The strain along [001] under uniaxial stress at which the effective hole mass of WMoSe2S2 (Cm) reaches 0.736 mₑ, within 0.004 mₑ, is sought. It is determined by calculations with rVV10 in VASP. Structural relaxation was carried out in advance with PBE+D3(BJ). The available settings are restricted to 0, +1.2, +2.4 and +3.6 %.

A first calculation is made at 0 %, with the result 0.764 mₑ. The first run was made at an extreme of the available settings, and the value obtained was too high. Only the settings on one side therefore remain, and +2.4 % is taken next. It gives 0.707 mₑ.

A straight line through the last two runs reaches the target at about +1.2 %. The nearest available setting, +1.2 %, gives 0.735 mₑ. The target of 0.736 mₑ is thus reached within the tolerance, and the search ends here.

The calculations referred to above are collected in the table that follows, listed in sequence.

| strain (%) | hole mass (mₑ) |
|---|---|
| 0 | 0.764 |
| 2.4 | 0.707 |
| 1.2 | 0.735 |